At which pressure does the band gap of AlB3N4 (Imm2) come to 2.13 eV, within 0.02 eV? We determine this with PBE+D3(BJ) in VASP 6.6.1. The available settings are 0, 1.5, 3 and 4.5 GPa, and no others.

Our first run uses 0 GPa and returns 2.38 eV. A first result above the target at the outermost setting leaves only one direction open. The search therefore turns to 1.5 GPa and finds 2.24 eV. A straight line through the last two runs reaches the target at about 2.7 GPa. The nearest available setting is 3 GPa, and it gives 2.13 eV. This lies within the tolerance of the target, so the search ends.